### Search among crystals of space group P3m1 for a specified band gap

A band gap of 0.41 eV, to within 0.08 eV, is sought among 11 crystals of space group P3m1. One candidate at a time is calculated with GLLB-SC in GPAW. All crystal structures had first been relaxed with PBE before the values were calculated. The candidates are listed below together with their known mean atomic mass.

```
candidate,mean atomic mass (u)
ScGaN2,35.67
MgZn2CdS4,49.46
Al6SbAs5,54.86
MgCdTeS,74.09
MgCdSe2,73.66
GaInN2,53.14
Na3Li3Bi2,63.47
Al3As2P,43.63
Al2GaP3,36.10
ZnCdHgTe3,126.86
Ga3AlAs4,66.98
```

Earlier results for crystals of space group P3m1 show that a higher mean atomic mass mostly goes with a smaller band gap. This is used to guide the choice of candidates.

The first candidate is ScGaN2, and its band gap comes out as 3.61 eV. The value exceeds the target. Next, ZnCdHgTe3 is chosen for its higher mean atomic mass (126.86 u), and 0.40 eV is obtained. Accordingly, ZnCdHgTe3 is the crystal sought, its value of 0.40 eV meeting the target of 0.41 eV.